Candidates from films with (100) faces for a required ionisation energy

Search over 8 films with (100) faces for an ionisation energy of 8.86 eV, to within 0.10 eV. Calculations: HSE06@PBE in GPAW 26.7.0, one crystal at a time. These calculations use geometries relaxed earlier with PBEsol.

Band gap for each candidate, from earlier calculations:

\begin{tabular}{lrrr}
\hline
candidate & crystal structure & film & band gap (eV) \\
\hline
RbGeCl3(100) & P2\_1/m & 16.4 Å & 4.7 \\
SnO2(100) & P4\_2/mnm & 7.2 Å & 3.0 \\
ZnCd2SeS2(100) & Imm2 & 8.1 Å & 2.7 \\
NaLiGa2Te4(100) & I-4 & 6.8 Å & 2.1 \\
AlIn2As3(100) & I-4m2 & 8.4 Å & 1.6 \\
HfO2(100) & – & 12 Å, O at the surface & 5.9 \\
CsHF2(100) & I4/mcm & 12.2 Å & 8.4 \\
SrHfO3(100) & I4/mcm & 5.7 Å & 5.1 \\
\hline
\end{tabular}

Earlier results for films with (100) faces show that those with a larger band gap mostly have a higher ionisation energy. Used this to choose the next candidate.

Began with ZnCd2SeS2(100) and got 6.60 eV. Going to a larger band gap because the value is too low: HfO2(100), band gap 5.9 eV, result 8.92 eV. This crystal meets the target of 8.86 eV. Search ended after two runs.